Among 13 crystals of space group P2/m that contain silicon, the one with a mean nearest-neighbour distance of 2.47 Å, within 0.03 Å, is sought. Candidates are calculated one after another with PET-OMat-S, using UPET. The mean atomic mass of each candidate is already known and is listed below.

| candidate | mean atomic mass (u) |
|---|---|
| CoNiMo2Si8 | 45 |
| MgAlSi4 | 27 |
| CoNiRu2Si8 | 45 |
| TiTaRu2Si4 | 68 |
| TiSi3O8 | 22 |
| CoPt2RuSi8 | 65 |
| Cu4SiSnO8 | 38 |
| HfSi3O8 | 33 |
| TiNi2RuSi8 | 41 |
| CoPdRu2Si8 | 49 |
| TiNi2WSi4 | 58 |
| TiTaNi2Si4 | 57 |
| TiTaPt2Si4 | 91 |

The choice was guided by a trend found in earlier results for crystals of space group P2/m that contain silicon: where the mean atomic mass is higher, the mean nearest-neighbour distance is mostly larger as well.

Starting with CoNiMo2Si8, the calculated value is 2.34 Å. The value falls short of the target. The next candidate therefore has a higher mean atomic mass: TiTaNi2Si4, at 57 u, which gives 2.42 Å. A linear estimate based on the two most recent results suggests a mean atomic mass near 65 u. Calculated next is CoPt2RuSi8, the nearest remaining at 65 u, giving 2.38 Å. For CoPt2RuSi8, the value departs from the target against the expected trend. This shows that other factors besides the mean atomic mass play a part. The search continues. To raise the result, a candidate with a higher mean atomic mass is selected: TiTaRu2Si4 (68 u), giving 2.49 Å. As the result lies within the tolerance, the search ended with this crystal.